The objective was a mean nearest-neighbour distance of 1.8579 Å (tolerance 0.0009 Å) for Ta2O5 (Pbam), adjusted through the share of Ta replaced by Nb. Runs were done in VASP with PBE. No runs could be made outside the settings 0, 25, 50, 75 and 100 %.

A first calculation at 75 % returned 1.8598 Å.

This was too high. With only one run, the direction was not yet known, so a second run was made at 100 %. It gave 1.8554 Å.

Although 1.8579 Å fell between the results for 75 % and 100 %, neither was within the tolerance, and these two settings were adjacent. The closest run was 75 %, which gave 1.8598 Å. By linear interpolation, the target corresponded to about 86 %.